At what biaxial strain in the (111) plane does the mean nearest-neighbour distance of KBr (rock salt) reach 3.255 Å, to within 0.001 Å? Calculations with PBEsol in VASP answer the question. The calculations can only be run at a fixed set of settings, however: -2.4, -1.6, -0.8 and 0 %.

The first run, at 0 %, gives 3.278 Å. At this point the value is too high. It is well established that stretching a crystal usually moves its atoms apart, so -0.8 % is the sensible next step. It gives 3.270 Å.

A straight line through the last two runs reaches the target at about -2.30 %. The nearest available setting is -2.4 %, which gives 3.255 Å. That lies within the tolerance, and no further runs are needed.

The table below lists every calculation described above, in the order in which it was carried out.

\begin{tabular}{lr}
\hline
strain (\%) & mean nearest-neighbour distance (Å) \\
\hline
0 & 3.278 \\
-0.8 & 3.270 \\
-2.4 & 3.255 \\
\hline
\end{tabular}